# Setting the change in volume per atom of Al12NiAgRh2 (I4/mmm) by adjusting the pressure

The question here is at which pressure the change in volume per atom of Al12NiAgRh2 (I4/mmm) reaches -5.2 %, to within 0.3 %. We answer it with r2SCAN calculations in the unnamed code. The set of possible runs is fixed: 2, 4, 6 and 8 GPa.

The search begins with a run at 8 GPa, giving -5.7 %. The first run used the setting at one end of the range, and its value came out too low. That leaves only the settings on one side, so 6 GPa is tried next. It gives -4.4 %. The target of -5.2 % sits between the values for the adjacent settings 6 GPa and 8 GPa, and neither lies within the tolerance. The search therefore stops with no setting found. The best of the two is 8 GPa, at -5.7 %, and linear interpolation suggests the target would be reached at about 7.2 GPa.